Using the unnamed code with r2SCAN, we search for the biaxial strain in the (0001) plane that brings the mean nearest-neighbour distance of Lu (hcp) to 3.394 Å within 0.001 Å. Runs can be carried out only at 0, +1, +2 and +3 %, with no intermediate settings.

A first calculation at +1 % returns 3.397 Å.
The value obtained so far is too high. It is known that stretching a crystal usually moves its atoms apart, so the search moves to 0 % and obtains 3.394 Å.
The result is close enough to the target of 3.394 Å, so no further runs are needed.